At which biaxial strain in the (001) plane does the mean nearest-neighbour distance of Al2Ga2BiAs3 (Pm) reach 2.5052 Å, within 0.0020 Å? Calculations with PBE in GPAW 26.7.0 answer this. Runs can only be done at -1.5, 0, +1.5 and +3 %. Nothing in between is available.

We start at 0 % and obtain 2.5247 Å.

The value so far is too high. Since stretching a crystal usually moves its atoms apart, the next run moves to −1.5 %, which gives 2.5050 Å.

The target of 2.5052 Å is met within the tolerance, and the search finishes after two runs.